## Screening crystals of space group P3_221 for a target formation energy

The task is to find, among 10 crystals of space group P3_221, one whose formation energy is −2.70 eV/atom to within 0.10 eV/atom. Each candidate is calculated separately with PBEsol in GPAW.

Earlier calculations give the volume per atom of each candidate, as listed in the table below.

```
candidate,volume per atom (Å³)
SiS2,21.1
HgTe,29.8
GeO2,13.6
GeS2,22.5
AlBiO4,15.4
AlSbO4,15.4
SnO2,16.5
SiO2,12.9
AlNO4,9.8
TiO2,19.7
```

For crystals of space group P3_221, earlier results show that volume per atom and formation energy mostly rise together: a larger volume per atom usually means a higher formation energy. The choice follows from this. The first candidate is GeS2, with a formation energy of −0.27 eV/atom. This is too high, so the next candidate should have a smaller volume per atom: SiO2, with 12.9 Å³. It gives −2.77 eV/atom. Its value matches the target of −2.70 eV/atom within the tolerance, and the search stops after two runs.